# Finding the pressure at which Ta (bcc) reaches a target Fermi velocity

The question here is at which pressure the Fermi velocity of Ta (bcc) reaches 6.278 ×10⁵ m/s, within 0.020 ×10⁵ m/s. Calculations with PBEsol in VASP are used to answer it. Within this work, runs are possible at 0, 4, 8 and 12 GPa and at no other settings.

A first run is made at 8 GPa and gives 6.419 ×10⁵ m/s. The value is too high. Which way to move is not yet known from one run, so 4 GPa is tried next and gives 6.287 ×10⁵ m/s. With this value inside the tolerance, the search is complete after two runs.